Using CP2K with PBEsol, we search for the share of Na replaced by Li giving Na2CO3 (P6_3/mmc) a volume per atom of 12.34 Å³, within 0.07 Å³. We can run at 0, 25, 50, 75 and 100 % only.

Starting at 0 %, the calculation yields 12.53 Å³. Because the first run already sat at one end of the range and came out too high, the search can only move to one side. With 50 %, the result is 12.18 Å³.

The linear estimate from the last two runs is about 27 %. At 25 %, the nearest setting available, the result is 12.36 Å³. The target of 12.34 Å³ is thus met within the tolerance after three runs.